Among 13 crystals that contain niobium, one with a formation energy within 0.1000 eV/atom of -3.3040 eV/atom is sought. Calculations are performed with r2SCAN in GPAW 26.7.0 for a single candidate at a time.

For each candidate, the mean nearest-neighbour distance is available from earlier calculations. The values are as follows.

| candidate | mean nearest-neighbour distance (Å) |
|---|---|
| Hf3TiNb2N6 (P-3m1) | 2.21 |
| TiNbC2 (P4/mmm) | 2.20 |
| TiNb2CoCu6 (P4mm) | 2.50 |
| NbWSi3Ge (Cm) | 2.64 |
| NbAlPb2O6 (P4/mmm) | 2.09 |
| NbAl10W (R-3) | 2.72 |
| TaNbN2 (Pmm2) | 2.22 |
| Nb2InC (P6_3/mmc) | 2.40 |
| ZrNbWC3 (P3m1) | 2.23 |
| NbCrC (P4/nmm) | 2.03 |
| Zr2TiNb3 (P-6m2) | 2.79 |
| HfNbC2 (P4/mmm) | 2.27 |
| HfTi2NbO8 (Pmmm) | 1.99 |

The choice of candidates is guided by earlier results for crystals that contain niobium, in which a larger mean nearest-neighbour distance mostly accompanies a higher formation energy. NbWSi3Ge is calculated first. Its formation energy is -0.2926 eV/atom. This is too high, so a crystal with a smaller mean nearest-neighbour distance is taken next. The choice is HfTi2NbO8, with a mean nearest-neighbour distance of 1.99 Å, and it gives -3.2371 eV/atom. Accordingly, this is the crystal sought, and the search is concluded.